For LiNbS2 (P6_3/mmc), we vary the pressure until the density matches 4.8 g/cm³ within 0.1 g/cm³. All runs use PET-OMat-S in UPET. The available settings are limited to 0, 3, 6 and 12 GPa.

We start at 3 GPa and obtain 4.4 g/cm³. So far the result is too low. From physics, pressure raises the density. This points to 6 GPa, and the run gives 4.5 g/cm³. A linear estimate from the last two runs places the target near 15.0 GPa. We run the closest available setting, 12 GPa, and obtain 4.8 g/cm³. The result meets the target of 4.8 g/cm³ within the tolerance, so the search stops after three runs.